## Screening crystals of four elements for a target maximum zone-centre phonon frequency without LO shift

Goal: among 11 crystals of four elements, find one with a maximum zone-centre phonon frequency without LO shift of 329 cm⁻¹ within 30 cm⁻¹. Each candidate is calculated in turn with SevenNet-l3i5+D3(BJ) using SevenNet 0.13.0. Listed below is the volume per atom for each candidate, taken from earlier calculations.

```
candidate,volume per atom (Å³)
ZnAg2SnS4 (I-42m),22.6
AlIn2Sb2As (P3m1),30.9
MnBi2Te2Se2 (R-3m),28.0
TaBi2SbO8 (P2/c),15.8
Zn2AlIn3O8 (R-3m),12.2
SrHf2PbO6 (Fm-3m),14.1
InBPN (R3m),14.0
GaIn2Se2S (Cm),27.2
BiSbTe2Se (R3m),30.6
KLiTa2O6 (R3),12.4
YSc2In2N5 (C2/m),12.5
```

Earlier results for crystals of four elements show that those with a larger volume per atom mostly have a lower maximum zone-centre phonon frequency without LO shift. This guides the choice.

With InBPN as the starting point, the result is 1009 cm⁻¹. Above target, so the search moves to a larger volume per atom: AlIn2Sb2As at 30.9 Å³ gives 339 cm⁻¹. The search ends here, after two runs: this crystal meets the target, 329 cm⁻¹.